At which pressure does the effective electron mass of SnBr4 (P2_1/c) reach 0.503 mₑ, within 0.010 mₑ? Calculations with r2SCAN+D3(BJ) in VASP answer this. The choice of setting is restricted to 0, 2, 4 and 6 GPa.

First run: 0 GPa, with 0.728 mₑ. The first run used an extreme setting and gave a value that is too high, which leaves settings on one side only. The next is 2 GPa, giving 0.565 mₑ.

The last step fell short in the right direction, so 6 GPa, further on, comes next: 0.467 mₑ. A linear estimate from the last two runs puts the target near 4.5 GPa. The closest setting available is 4 GPa, which gives 0.504 mₑ. The result is within the tolerance, so the search stops here, after four runs.